The task is to find, among 9 crystals that contain arsenic, one whose band gap is 2.1 eV, within 0.1 eV. Candidates are calculated one after another with HSE06+D3(BJ) in VASP. The geometries were taken from an earlier relaxation with PBEsol.

The table below gives the known mean atomic mass of every candidate.

| candidate | mean atomic mass (u) |
|---|---|
| In2AsP (P3m1) | 83.9 |
| GaSb2AsP2 (P3m1) | 75.0 |
| Al2AsP (P3m1) | 40.0 |
| Al2GaIn2As2P3 (Pm) | 59.6 |
| AlGaInAs3 (P1) | 72.7 |
| Ga3AsP2 (P3m1) | 57.7 |
| Ga2AsP (P3m1) | 61.3 |
| GaIn5As2P4 (P1) | 76.5 |
| Ga2BiAs (P-4m2) | 105.8 |

Among crystals that contain arsenic, a higher mean atomic mass has mostly gone with a smaller band gap in earlier results, and this guides which candidate we try.

The first candidate is Al2GaIn2As2P3, with a band gap of 1.5 eV.

The result is below the target, which points to a crystal with a lower mean atomic mass. For Al2AsP, with a mean atomic mass of 40.0 u, the value obtained is 2.4 eV.

The value is above the target. A higher mean atomic mass is therefore sought, and Ga3AsP2 (57.7 u) is calculated next, giving 2.1 eV.

Ga3AsP2 meets the target with 2.1 eV, after three runs.